At which pressure does LiNbO2 (P6_3/mmc) have a lattice parameter a of 2.865 Å, within 0.001 Å? To find out, we run LDA calculations in VASP 6.6.1 at several settings. Here the available settings are 0, 1.5, 3 and 4.5 GPa, and results exist for no others.

Starting at 0 GPa, the result is 2.873 Å. We know that pressure usually shortens the lattice parameters. With the value so far too high, this tells us to continue with 1.5 GPa, and that run yields 2.867 Å. The last step went the right way but not far enough, so the next run is at 3 GPa, further on. It gives 2.861 Å. No available setting meets the tolerance. The settings 1.5 GPa and 3 GPa are neighbours and their results bracket 2.865 Å, but both miss it by too much. The best we can offer is 1.5 GPa, which gives 2.867 Å, while linear interpolation between the two places the target at roughly 2.0 GPa.